We looked for a crystal with an electron affinity of 4.02 eV, give or take 0.09 eV, among 9 films with (11-20) faces. Candidates were calculated one by one with PBE in CP2K 2026.2.

Earlier calculations have already provided the band gap for all candidates. They are:

<table>
<tr><th>candidate</th><th>crystal structure</th><th>film</th><th>band gap (eV)</th></tr>
<tr><td>GaInAsP(11-20)</td><td>P3m1</td><td>6.1 Å</td><td>0.9</td></tr>
<tr><td>YAlO3(11-20)</td><td>R-3c</td><td>8.0 Å</td><td>3.9</td></tr>
<tr><td>Al3In2SbAs4(11-20)</td><td>R3m</td><td>6.4 Å</td><td>0.4</td></tr>
<tr><td>Ga2AsP(11-20)</td><td>R3m</td><td>4.0 Å</td><td>1.8</td></tr>
<tr><td>BaHgO2(11-20)</td><td>R-3m</td><td>6.3 Å</td><td>1.9</td></tr>
<tr><td>Li2NbBiO6(11-20)</td><td>R-3</td><td>10.5 Å</td><td>0.8</td></tr>
<tr><td>GeSnTeSe(11-20)</td><td>R3m</td><td>4.2 Å</td><td>1.0</td></tr>
<tr><td>AlGaO3(11-20)</td><td>R3c</td><td>4.9 Å</td><td>1.9</td></tr>
<tr><td>GeTe(11-20)</td><td>R3m</td><td>10.5 Å</td><td>0.7</td></tr>
</table>

Since earlier results for films with (11-20) faces show a larger band gap mostly going with a smaller electron affinity, the search follows that pattern when choosing candidates.

First up is GaInAsP(11-20). Its electron affinity comes out at 4.36 eV. That is too high, so next comes a crystal with a larger band gap: Ga2AsP(11-20), at 1.8 eV. It gives 3.71 eV. Drawing a straight line through the last two points, the target should sit near a band gap of 1.4 eV. GeSnTeSe(11-20) is nearest among those left, with 1.0 eV, and comes out at 3.85 eV. No match this time. For the target (4.02 eV), the results and the selection rule point to a band gap somewhere between 0.9 eV and 1.0 eV, and none of the candidates left to try lies there. Closest so far: GeSnTeSe(11-20), with 3.85 eV.